## Matching a target longitudinal speed of sound within a set of crystals of space group P-6m2 that contain nitrogen

Which of 14 crystals of space group P-6m2 that contain nitrogen has a longitudinal speed of sound of 7.27 km/s, within 0.06 km/s? We calculate the longitudinal speed of sound with PET-OMAD-S in UPET, one candidate after another. Each candidate comes with a known mean atomic mass, collected in the table below.

| candidate | mean atomic mass (u) |
|---|---|
| Ta2Nb2VN5 | 66.9 |
| Zr2HfN3 | 67.2 |
| TiWN2 | 64.9 |
| Mo2AsN | 70.2 |
| Ta2NbN3 | 82.8 |
| TaNb2CN2 | 67.8 |
| Ta3MoN4 | 86.9 |
| Ta2V2CN3 | 64.7 |
| TiTaN2 | 64.2 |
| Zr3WN4 | 64.2 |
| Hf3MoN4 | 85.9 |
| Hf2Ta2CN3 | 96.6 |
| W3Mo5N8 | 71.5 |
| Ta2VN3 | 75.8 |

Among crystals of space group P-6m2 that contain nitrogen, a higher mean atomic mass mostly goes with a lower longitudinal speed of sound, according to earlier results. The search uses this to pick the next candidate.

Our first calculation, for Ta2VN3, gives a longitudinal speed of sound of 6.87 km/s. This is too low, so we turn to a crystal with a lower mean atomic mass: Ta2Nb2VN5, with 66.9 u, which gives 7.31 km/s. The value lies within the tolerance, so this is the crystal in question and no further candidates need checking.